Among 8 crystals that contain tin, one with an effective electron mass of 0.41 mₑ to within 0.01 mₑ is sought. Candidates are calculated one after another, using PBEsol+D3(BJ) in GPAW. The crystal structures had been relaxed beforehand with PBEsol.

For each candidate, the band gap from earlier calculations is given in the following table.

```
candidate	structure	band gap (eV)
Ge3SnSe8	C2	1.261
SiGe4SnN8	Pm	1.850
SiGeSn2Se4S4	C2	1.560
GeSnSe2S2	C2	1.528
SiGeSn2O8	Cmm2	1.441
Ge2SnN4	Pm	1.088
Cs2SnCl6	Fm-3m	2.597
GeSn3Se8	C2	1.112
```

The selection relies on a trend seen in earlier results for crystals that contain tin: a larger band gap mostly accompanies a larger effective electron mass. Starting with Ge3SnSe8, the calculated effective electron mass is 0.24 mₑ. With the value too low, the next choice is Cs2SnCl6, whose band gap of 2.597 eV is larger. The calculation gives 0.55 mₑ. The last two results, taken on a straight line, reach the target at a band gap of approximately 1.994 eV. The candidate closest to this value is SiGe4SnN8 (1.850 eV), for which the result is 0.26 mₑ. With a target of 0.41 mₑ, the search yields no match after three runs. The results and the guiding rule indicate a band gap between 1.850 eV and 2.597 eV for the wanted crystal, but the untried candidates all lie outside this interval. The result nearest to it was that of Cs2SnCl6, 0.55 mₑ.